The minimum direct gap of crystals that contain phosphorus and the choice of a candidate

Here the task is to find, among 12 crystals that contain phosphorus, a crystal with a minimum direct gap of 1.335 eV, within 0.050 eV. The minimum direct gap is calculated in FLEUR with LDA (VWN), candidate by candidate. Relaxation of the crystal structures had been done with r2SCAN before the present calculations. The search can draw on the mean atomic mass of each candidate, already known and given in the table below.

```
candidate	mean atomic mass (u)
InP (zinc blende)	72.9
B4PN3 (Pm)	14.5
Ca4P2O (I4/mmm)	34.0
CuPN2 (I-42d)	30.6
AlInP2 (P-4m2)	50.9
RbCdP (P4/nmm)	76.3
Al4As3P (Pmm2)	45.5
AlBP2 (P3m1)	24.9
Al4PN3 (Pm)	22.6
CsCdP (P4/nmm)	92.1
GaInP2 (P-4m2)	61.6
HgP4 (P2_1/c)	64.9
```

Earlier results for crystals that contain phosphorus show that those with a higher mean atomic mass mostly have a smaller minimum direct gap. This relation guides the choice among the candidates.

First, CuPN2 is calculated. Its minimum direct gap comes out as 2.127 eV. The value exceeds the target, so the search moves to a higher mean atomic mass, taking GaInP2 (61.6 u). Its result is 0.715 eV. A straight line through the last two results puts the target at a mean atomic mass of about 48.0 u. Among the crystals left, Al4As3P comes nearest, with 45.5 u, and it gives 1.323 eV. The result agrees with 1.335 eV within the tolerance, which identifies this crystal as the one sought.